The question here is which of 8 crystals of three elements has an effective hole mass of 1.4 mₑ, within 0.1 mₑ. The effective hole mass is calculated with revPBE in SIESTA, for one candidate at a time. The crystal structures used here had been relaxed beforehand with r2SCAN. As a starting point, the following table lists the band gap for each candidate, as known from earlier calculations.

```
candidate        band gap (eV)
ScInO3 (R32)               3.0
HfTiS4 (Pc)                0.4
ScAuC (P6_3mc)             0.4
SiGe3O8 (C2)               4.0
SiGeO4 (C222_1)            4.6
ZrHf3O8 (P2/m)             3.7
Si3GeO8 (C2)               5.0
Si5Ge7P16 (P1)             0.4
```

Among crystals of three elements, a larger band gap has mostly gone together with a larger effective hole mass in earlier results. The search makes use of this tendency.

For the first candidate, SiGe3O8, the effective hole mass is found to be 2.7 mₑ.

To bring the result down, a crystal with a smaller band gap is chosen, namely HfTiS4 at 0.4 eV, and it yields 0.4 mₑ.

This is too low, so a crystal with a larger band gap comes next: ScInO3, whose band gap is 3.0 eV. It gives 1.4 mₑ.

With this value inside the tolerance, the crystal in question has been found.